Finding a crystal of the right minimum direct gap among crystals of space group R3m

We search 11 crystals of space group R3m for a minimum direct gap of 1.52 eV, within 0.20 eV, calculating one candidate at a time with r2SCAN in GPAW.

Each candidate has already had its mean nearest-neighbour distance calculated, and these earlier results are summarised below.

```
candidate  mean nearest-neighbour distance (Å)
ZnGaPS                                  2.3431
GeSn3Se4                                2.7290
Ca2TeSe                                 2.9015
AlInAsP                                 2.4351
RbClO3                                  1.8144
AlInO3                                  1.9022
AlGa4As5                                2.4580
ZnAlSbS                                 2.4236
KNbS3                                   2.4936
GaBAs2                                  2.1806
LiAlO2                                  1.8883
```

To decide which candidate to try, we rely on earlier results for crystals of space group R3m, in which those with a larger mean nearest-neighbour distance mostly have a smaller minimum direct gap.

We start with RbClO3 and obtain a minimum direct gap of 5.58 eV. Since the result is above the target, we turn to a crystal with a larger mean nearest-neighbour distance, namely KNbS3 (2.4936 Å). It gives 1.55 eV. The search is thus finished after two runs, since this crystal is the one we set out to find.